The aim was to find, among 10 crystals of four elements, one whose maximum zone-centre phonon frequency without LO shift is 697.73 cm⁻¹ to within 10.00 cm⁻¹, calculating candidates one after another with PET-OMat-S in UPET 0.3.1.

Earlier calculations give the volume per atom of each candidate, listed below.

```json
[
  {"candidate": "Al2GaSb2As (P3m1)", "volume per atom (Å³)": 27.8},
  {"candidate": "Nb2InAsS4 (P-3m1)", "volume per atom (Å³)": 20.5},
  {"candidate": "NaLiV4O8 (F-43m)", "volume per atom (Å³)": 11.3},
  {"candidate": "Zr4AlInC2 (P-6m2)", "volume per atom (Å³)": 18.0},
  {"candidate": "TiNb3C2N2 (P-6m2)", "volume per atom (Å³)": 10.8},
  {"candidate": "Ti2TaAl8W (Imm2)", "volume per atom (Å³)": 15.8},
  {"candidate": "Si3Ge5Pb3C (P3m1)", "volume per atom (Å³)": 24.9},
  {"candidate": "Si3GeSn2C4 (P3m1)", "volume per atom (Å³)": 14.7},
  {"candidate": "Sc6Al2CN (Fm-3m)", "volume per atom (Å³)": 17.8},
  {"candidate": "CoNiRuSi6 (Imm2)", "volume per atom (Å³)": 13.8}
]
```

Among crystals of four elements, a larger volume per atom has mostly gone with a lower maximum zone-centre phonon frequency without LO shift in earlier results, and this guides which candidate to try.

1. For CoNiRuSi6, the first candidate, the maximum zone-centre phonon frequency without LO shift is 362.74 cm⁻¹.
2. Since the result is too low, we chose TiNb3C2N2, whose volume per atom is smaller at 10.8 Å³, and obtained 697.25 cm⁻¹.

This lies within the tolerance around the target of 697.73 cm⁻¹, so this crystal is the one sought, found after two runs.